Among 14 crystals that contain germanium, a crystal is sought whose estimated Vickers hardness equals 7.2 GPa, within 0.7 GPa. Each candidate is calculated in turn with r2SCAN in VASP.

Known from earlier calculations, the volume per atom of the candidates is as follows.

```
candidate    structure  volume per atom (Å³)
Ge5C3            P-43m                  14.4
Ge3Sn            P-4m2                  25.8
Si3Ge             C2/m                  20.7
GeSn             P-3m1                  29.0
Si2Ge            I-4m2                  20.9
Si13Ge              R3                  20.3
SiGe              Pmma                  21.4
Si6GeSn             Cm                  21.9
Si2GeSn          P-4m2                  24.2
SiGe4Sn3         P-43m                  26.7
Si5Ge2Sn          Amm2                  22.4
SiGe3C4          P-43m                  11.6
GeC        zinc blende                  11.9
SiGe7            P-43m                  22.5
```

Previous results show a trend within crystals that contain germanium: a larger volume per atom mostly goes with a lower estimated Vickers hardness. The search uses this to choose. For the first candidate, SiGe7, the estimated Vickers hardness comes out as 8.7 GPa. The value is above the target. Moving to a larger volume per atom, the search turns to Si2GeSn (24.2 Å³), which gives 7.7 GPa. That crystal meets the target of 7.2 GPa, and the search stops here.